We want to find the pressure at which the volume per atom of WMoS4 (P-6m2) reaches 16.6 Å³, within 0.1 Å³. To answer this, we run PBE+D3(BJ) calculations in GPAW. Keep in mind that runs are possible at 0, 1.5, 3 and 6 GPa and at no other settings.

We start with 0 GPa and obtain 17.3 Å³. The result is too high. Physics helps with the next choice here: pressure lowers the volume per atom. Following this, we move to 3 GPa, which gives 16.5 Å³. The result is within the tolerance of the target value, so no further runs are needed. In total the search took two runs. To hit 16.6 Å³ exactly, interpolation between the runs suggests a setting of about 2.62 GPa.